The aim here is to find the strain along [001] under uniaxial stress at which LiF (rock salt) has a band gap of 11.35 eV, to within 0.01 eV, using HSE06@PBE in GPAW 26.7.0. The geometries were taken from an earlier relaxation carried out with PBEsol. The calculations are limited to a fixed set of settings, namely 0, +0.5, +1 and +1.5 %.

The search begins at 0 %, with a result of 11.42 eV. With the first run already at an end of the range and its value too high, there was just one direction left to go. Moving that way to +0.5 % gave 11.39 eV. A straight line through the last two runs reaches the target at about +1.17 %. The nearest available setting is +1 %, which gives 11.35 eV. This is close enough to the target of 11.35 eV, within the tolerance, and the search ends after three runs.